## Search for a given net spin moment per atom among crystals that contain silver

The target is a net spin moment per atom of 0.936 μB, within 0.050 μB, among 11 crystals that contain silver. Each candidate is calculated in turn with r2SCAN, using VASP. All structures were first relaxed with PBE.

Known values of the density of states near the Fermi level from earlier calculations are collected for all candidates here.

| candidate | structure | DOS within 0.2 eV of the Fermi level (states/eV per atom) |
|---|---|---|
| Mn2Al4NiAg | Pmmm | 0.45 |
| Co3Ag | I4/mmm | 0.71 |
| CoAg2Ru | Heusler | 0.94 |
| Cd2FeAgTe4 | Cm | 0.34 |
| CrAgWS4 | P2/m | 0.29 |
| TiCoNiAg | P4mm | 0.42 |
| Cd3CoAgPt3 | P4mm | 0.39 |
| CoCuAg2 | P-6m2 | 0.43 |
| FeAg | R-3m | 0.79 |
| CoAg2Sn | Heusler | 1.41 |
| Cd3CoCu3Ag | P4mm | 0.30 |

The choice is guided by earlier results for crystals that contain silver: those with a higher density of states near the Fermi level mostly have a larger net spin moment per atom.

TiCoNiAg comes first. Its net spin moment per atom is 0.111 μB. Since the result falls short of the target, CoAg2Ru follows, its density of states near the Fermi level being higher at 0.94 states/eV per atom. The result is 0.957 μB. This crystal matches the target of 0.936 μB and is the one that was looked for. The search ends after two runs.